The aim is to identify, among 13 crystals that contain tin, a crystal whose band gap is 2.7 eV within 0.1 eV. Calculations with PBEsol in VASP are performed on one candidate at a time. Prior to these calculations, the structures were relaxed with PBE.

For all candidates, the mean atomic mass is available beforehand and appears in the table that follows.

| candidate | mean atomic mass (u) |
|---|---|
| BaAl2SnO6 (R3) | 40.6 |
| MgFeSn2H6 (Amm2) | 32.4 |
| Cs2SnPbI3Cl3 (Pmmm) | 107.9 |
| SnPbSeS (R3m) | 109.2 |
| CdSnBiAs (R3m) | 128.8 |
| SnBi2Te2S2 (I-4m2) | 122.3 |
| HfSnO4 (I4_1/a) | 60.2 |
| SnSiO4 (P-42_1m) | 35.1 |
| Si3SnO8 (Pmmm) | 27.6 |
| SrCaSn (Pnma) | 82.1 |
| SnSiO4 (C222_1) | 35.1 |
| TiSi2SnO8 (Cmmm) | 29.2 |
| Li3ZnSn (R3m) | 41.0 |

For crystals that contain tin, the band gap has been found in most cases to decrease as the mean atomic mass increases, which informs the selection of the next candidate.

For SnPbSeS, the first candidate, the band gap is found to be 0.1 eV.

As the result is too low, Si3SnO8 is chosen next, its mean atomic mass of 27.6 u being lower. It produces 2.7 eV.

Accordingly, this is the crystal sought, and no further candidates need to be examined.